### Matching a required energy above the bulk within sheets that contain sulfur

This section searches 10 sheets that contain sulfur for an energy above the bulk of 0.404 J/m², with a tolerance of 0.008 J/m². Each candidate is calculated in turn with r2SCAN+D3(BJ) using VASP. For each candidate, the mean nearest-neighbour distance is known from earlier calculations and is given below.

```
candidate           form  mean nearest-neighbour distance (Å)
GeSn3S8         2 layers                                2.500
SnSeS           5 layers                                2.624
HfPtSe2S2       2 layers                                2.471
MnS2            2 layers                                2.204
In6Te2Se3S      2 layers                                2.651
ReWS4       single layer                                2.387
Sn2TeSe2S   single layer                                2.681
Hg4TeSO8    single layer                                1.807
Bi2S3           3 layers                                2.773
WMoSeS3     single layer                                2.420
```

Among sheets that contain sulfur, a larger mean nearest-neighbour distance mostly goes with a smaller value of energy above the bulk, according to earlier results. The search makes use of this.

First, GeSn3S8 is calculated, giving an energy above the bulk of 0.305 J/m². Because the result is too low, MnS2 is calculated next. Its mean nearest-neighbour distance of 2.204 Å is smaller, and it yields 0.414 J/m². Because the result is too high, ReWS4 is calculated next. Its mean nearest-neighbour distance of 2.387 Å is larger, and it yields 0.492 J/m². Against the rule of thumb, the result for ReWS4 lies further from the target. The mean nearest-neighbour distance alone does not determine the outcome, so the search proceeds. Because the result is too high, HfPtSe2S2 is calculated next. Its mean nearest-neighbour distance of 2.471 Å is larger, and it yields 0.400 J/m². This crystal matches the target 0.404 J/m², so the search stops here after four runs.